Among 11 elemental crystals, the search looks for a minimum optical phonon frequency of 135 cm⁻¹, allowing 6 cm⁻¹. Each candidate is calculated separately with vdW-DF-cx in SIESTA.

The table lists the mean nearest-neighbour distance of every candidate, taken from earlier calculations.

| candidate | structure | mean nearest-neighbour distance (Å) |
|---|---|---|
| Cu | hcp | 2.53 |
| Os | hcp | 2.68 |
| In | I4_1/amd | 3.07 |
| Mg | hcp | 3.18 |
| C | R-3m | 1.44 |
| Se | P3_221 | 2.50 |
| Ru | P6_3/mmc | 2.66 |
| Te | P3_221 | 2.98 |
| Cd | hcp | 2.95 |
| Ti | hcp | 2.85 |
| Tl | hcp | 3.43 |

Earlier results for elemental crystals show that those with a larger mean nearest-neighbour distance mostly have a lower minimum optical phonon frequency. This guides the choice of candidates. The first candidate is Ru. Its minimum optical phonon frequency comes out as 110 cm⁻¹. This is too low, so the next candidate has a smaller mean nearest-neighbour distance: Cu, with 2.53 Å. It gives 115 cm⁻¹. Too low. A crystal with a smaller mean nearest-neighbour distance is chosen, Se (2.50 Å), and gives 133 cm⁻¹. With this result inside the tolerance, the crystal is identified and the search is complete after three runs.